Among 9 films that contain indium, one with an ionisation energy of 4.7 eV (tolerance 0.1 eV) is sought. Each candidate is calculated in turn at the r2SCAN level in VASP. Geometry relaxation had been carried out with PBEsol and was not repeated here. Values of band gap for each candidate, from earlier calculations, are listed below.

| candidate | crystal structure | film | band gap (eV) |
|---|---|---|---|
| GaInO3(10-11) | R-3 | 8.6 Å | 1.744 |
| Ga2In2SbAs3(11-20) | R3m | 4.2 Å | 1.658 |
| Al4InAs2P3(100) | Imm2 | 8.0 Å | 1.441 |
| Ga4InP5(11-20) | R3m | 5.9 Å | 0.661 |
| AlGaInAs3(100) | Imm2 | 8.2 Å | 1.230 |
| In5SbAs4(100) | I-4m2 | 4.4 Å | 1.410 |
| GaIn4Sb5(100) | Imm2 | 4.6 Å | 1.270 |
| AlGaIn3P5(010) | Imm2 | 6.0 Å | 0.522 |
| In2BAsP2(100) | I-4m2 | 3.8 Å | 0.472 |

Earlier results show that ionisation energies of films that contain indium mostly rise with their band gaps. The choice of candidates follows this.

First run: Ga4InP5(11-20), with an ionisation energy of 5.6 eV. The result exceeds the target. The next candidate has a smaller band gap: In2BAsP2(100) (0.472 eV), which gives 4.5 eV. From a straight line through the two most recent results, the target lies at a band gap of about 0.506 eV. The next run is therefore AlGaIn3P5(010) (band gap 0.522 eV), giving 5.4 eV. The search terminates here, after three runs, with no crystal found. The current results, read against the search rule, indicate a band gap between 0.472 eV and 0.522 eV for the wanted crystal. No remaining candidate has a band gap within these limits. The closest computed value was 4.5 eV, for In2BAsP2(100).